This section determines, by calculation with PBE in the unnamed code, the pressure that gives LuYAl2O6 (I-42m) a change in volume per atom of -6.3 % to within 0.3 %. At settings other than 5, 10, 15 and 20 GPa, no runs could be done.

The search begins at 10 GPa, where the result is -4.6 %.

Being too high, the result calls for a change of setting whose direction is not yet known. The run at 15 GPa gives -6.5 %.

The result therefore agrees with the target of -6.3 % within the tolerance, and no further run is needed.

Interpolating between the calculated points, exactly -6.3 % would be reached at about 14.47 GPa.